We determine the biaxial strain in the (110) plane for which the volume per atom of Ba2SnPbO6 (Fm-3m) equals 15.416 Å³ within 0.030 Å³, and we do so by running CHGNet 0.3.0 calculations in the chgnet package. The calculations are possible at -1.6, -0.8, 0, +0.8 and +1.6 % and at no other setting.

At 0 %, our first run yields 15.693 Å³. The current value is too high, and stretching a crystal usually gives it more volume. The next setting is therefore -0.8 %. It returns 15.560 Å³. We fit a straight line to the last two runs and find the target at roughly -1.67 %. Running at -1.6 %, the nearest available setting, gives 15.422 Å³. This lies within the tolerance of the target, so the search ends after three runs.